The target is a lattice parameter c of 6.0721 Å for ZrSe2 (CdI2 type), with a tolerance of 0.0030 Å. We vary the share of Zr replaced by Hf and calculate each setting with PBE+D3(BJ) in the unnamed plane-wave code. For this question the available settings are 0, 25, 50, 75 and 100 %. Intermediate values cannot be run.

The search begins at 25 %, with a result of 6.0466 Å. Since the result is too low and the direction is not yet known, a second run follows at 75 %, giving 6.0721 Å. That is close enough to the target of 6.0721 Å, and the search stops after two runs.